We look for a crystal with a band gap of 1.6 eV, within 0.2 eV. There are 13 crystals that contain hafnium to choose from. Each candidate is calculated on its own, with PBE in GPAW 26.7.0. Before these calculations, the structures were relaxed with a different method, LDA. Below is the mean atomic mass of each candidate. These values are already known.

| candidate | mean atomic mass (u) |
|---|---|
| ZrHfO4 (Pc) | 55.62 |
| HfSnN2 (Ima2) | 81.30 |
| HfWO5 (Amm2) | 63.19 |
| HfSi7C8 (P3m1) | 29.45 |
| ZrHf2TiO8 (P-42m) | 52.01 |
| Hf3TiO8 (Pmm2) | 59.28 |
| Hf3SnO8 (P3m1) | 65.18 |
| HfTaPb2O6 (P4/mmm) | 86.98 |
| Hf3Ga3Mo2 (P6_3/mcm) | 117.07 |
| BaHf2PbO6 (P4/mmm) | 79.75 |
| Hf2TaNbCN3 (P4mm) | 85.61 |
| Sc2ZrHfIn2Co4 (Amm2) | 82.50 |
| BaHfPt2 (Amm2) | 176.50 |

We use a trend from earlier results. In crystals that contain hafnium, a higher mean atomic mass usually comes with a smaller band gap.

The search begins with Hf3SnO8, which gives 4.1 eV. This is too high. So we pick a crystal with a higher mean atomic mass: HfTaPb2O6, with 86.98 u. It gives 0.0 eV. A straight line through the last two results puts the target at a mean atomic mass of about 78.47 u. Of the crystals left, BaHf2PbO6 comes nearest, with 79.75 u. It gives 3.6 eV. The value is above the target. So the next crystal should have a higher mean atomic mass. Hf2TaNbCN3 has 85.61 u, and it gives 0.0 eV. The result is too low. Next comes a crystal with a lower mean atomic mass. We take HfSnN2 (81.30 u) and get 1.5 eV. The search ends here, after five runs. This is the crystal we looked for.